# The elastic constant C12 of crystals of space group R3m and a search for a target value

There are 11 crystals of space group R3m to choose from. The aim is an elastic constant C12 of 17.6 GPa, within 1.0 GPa. Candidates are calculated one after the other with rVV10 in the unnamed code. For each candidate, earlier calculations provide the volume per atom. The table collects these values.

```
candidate    volume per atom (Å³)
GeTe                        29.36
Sb2TeSe2                    30.10
Ga2TeSe                     28.52
WS2                         18.57
GaInSe2                     28.02
Ge4Se3S                     24.05
SnSb2Te2Se2                 31.36
ReTeS                       21.81
Al2TeSe                     28.77
In2TeSe                     33.73
InBiS3                      24.94
```

Within crystals of space group R3m, crystals with a larger volume per atom mostly show a lower elastic constant C12. This comes from earlier results. It guides which candidate we try.

1. First, Al2TeSe is calculated. Its elastic constant C12 is 21.1 GPa.
2. The value is too high. We therefore choose a crystal with a larger volume per atom. That crystal is GeTe, with 29.36 Å³. It gives 19.4 GPa.
3. The result is too high. The search moves to a larger volume per atom. The next candidate is Sb2TeSe2, at 30.10 Å³. It yields 22.9 GPa.
4. The result for Sb2TeSe2 is further from the target than before. This runs against the rule of thumb. Other factors besides the volume per atom play a part. The search continues. Since the result is too high, the next candidate has a larger volume per atom. It is SnSb2Te2Se2, whose volume per atom is 31.36 Å³. The calculation gives 22.0 GPa.
5. This result is too high. A crystal with a larger volume per atom is tried next. That is In2TeSe, with a volume per atom of 33.73 Å³. It gives 18.2 GPa.

This value is close enough to 17.6 GPa. The search is complete after five runs.